Which strain along [010] under uniaxial stress gives MgZn2CdO4 (Pm) a volume per atom of 12.90 Å³, within 0.01 Å³? We find out by calculation with PET-OMAD-S in UPET. Only the settings 0, +1.2, +2.4 and +3.6 % are open to us.

The search starts at 0 %, which gives 12.83 Å³. So far the value is too low. We know that stretching a crystal usually gives it more volume. The search therefore moves to +2.4 %. The result is 12.90 Å³. The result is close enough to 12.90 Å³. The search is complete after two runs.